At what biaxial strain in the (001) plane does the mean nearest-neighbour distance of ZrSi2O6 (C222) reach 1.675 Å, within 0.001 Å? Calculations with PBE in VASP answer the question. The calculations could be run only at 0, +1.5, +3 and +4.5 %.

At 0 %, the first calculation yields 1.667 Å. The value stands too low at this point. Because stretching a crystal usually moves its atoms apart, the right move is clear. The search goes to +1.5 %. There it finds 1.671 Å. Following a straight line through the last two points leads to about +3.0 %. The nearest setting on offer is +3 %, and it yields 1.675 Å. That counts as a match for 1.675 Å. The search stops after three runs.